### Candidates from crystals that contain cobalt for a required density

The task is to pick out, from 10 crystals that contain cobalt, a crystal whose density is 11.055 g/cm³ within 0.200 g/cm³. Candidates are run one after another with PBE in GPAW. The mean atomic mass of each candidate is already known:

```
candidate,structure,mean atomic mass (u)
Fe2Co3Ni,P3m1,57.86
CoRuH3,Cmcm,32.61
CoNiMo2,Pmmm,77.38
Co10NiCu,P3m1,59.30
MnCo2Ni,I4/mmm,57.87
CoPtGe2,Pmn2_1,99.82
CoSbS,Pmn2_1,70.92
Co2Ir,C2/c,103.36
Ga4Co,Im-3m,67.56
Ti2TaCo8Mo,P3m1,70.34
```

Earlier results for crystals that contain cobalt show that those with a higher mean atomic mass mostly have a higher density. Used this to choose the next candidate. Started with Co10NiCu. Its density comes out at 8.922 g/cm³. Since the last result is too low, tried CoNiMo2 (a higher mean atomic mass, 77.38 u) and got 9.843 g/cm³. The last two results, joined by a straight line, meet the target at a mean atomic mass of about 101.17 u. Of the remaining crystals, CoPtGe2 (99.82 u) is closest. It gives 10.966 g/cm³. This crystal meets the target of 11.055 g/cm³. Search ended after three runs.